To find the share of P replaced by As that brings the band gap of Al2In2SbP3 (Amm2) to 0.82 eV (tolerance 0.02 eV), we ran a series of r2SCAN calculations in VASP 6.6.1. Only the settings 0, 33.3, 66.7 and 100 % are accessible in the present set of runs.

We started at 100 %, which gives 0.65 eV. 66.7 % was tried next, because the first run, made at the end of the range of settings, gave a value that was too low and left candidates on one side only. It gave 0.69 eV. The last step went in the right direction but not far enough, so we continued to 33.3 %, which gives 0.81 eV. Since this result is within the tolerance, no further runs were needed. In total, the search took three runs.